### Finding the share of Sb replaced by As that gives Al2InB3Sb6 (Cm) a chosen lattice parameter b

The question is which share of Sb replaced by As brings the lattice parameter b of Al2InB3Sb6 (Cm) to 11.29 Å, within 0.05 Å. Calculations with PBEsol in the unnamed code answer it. Runs are possible only at 0, 16.7, 50, 83.3 and 100 %.

The search starts at 16.7 %. The result is 11.93 Å.

The result lies above the target. With one point, the trend is unknown. The next run, at 83.3 %, gives 11.31 Å.

The value falls inside the tolerance. The search took two runs in all.